To find the biaxial strain in the (001) plane at which CdHgTeS (Pmm2) attains a density of 6.20 g/cm³, within 0.01 g/cm³, we performed a series of PBE calculations with VASP. Since runs are possible only at -1, 0, +1 and +2 %, the answer is restricted to these values.

The search started from -1 %, which gives a value of 6.30 g/cm³.

It is known that stretching a crystal usually lowers its density. As the current result was too high, this pointed to +1 % as the next setting, and the run there gave 6.22 g/cm³.

The last step moved the value in the right direction but not far enough, so we continued to +2 %, which gives 6.19 g/cm³.

The result is thus within the tolerance, and the search concluded after three runs in total.